Calculations with PBEsol in the unnamed code are used to locate the biaxial strain in the plane normal to [001] at which the energy above the undeformed crystal of KTaO3 (cubic perovskite) reaches 11 meV/atom to within 2 meV/atom. Runs are limited to +0.6, +1.2, +1.8, +2.4 and +3 %, and no intermediate settings are available.

The first run, at +1.2 %, gives 6 meV/atom. So far the value is too low. It is known that the energy rises as the crystal is deformed further. The search therefore moves to +1.8 %, which gives 12 meV/atom. The result is within the tolerance of the target value, so no further runs are needed.